Search for the strain along [010] under uniaxial stress that gives Cd2PbS3 (Cc) a target band gap

At which strain along [010] under uniaxial stress does the band gap of Cd2PbS3 (Cc) come to 1.831 eV, within 0.001 eV? Calculations with PBEsol, run in VASP 6.6.1, are used to answer this. The available settings are limited to -3.6, -2.4, -1.2 and 0 %.

At 0 %, the first result is 1.833 eV. An extreme setting was used first and produced a result above the target. Only one side of the range is left to search. -2.4 % gave 1.780 eV.

The target lies between the results at -2.4 % and 0 %. Next, -1.2 % is run, between the two, giving 1.831 eV. With 1.831 eV at -1.2 %, the target of 1.831 eV is reached. Total: three runs.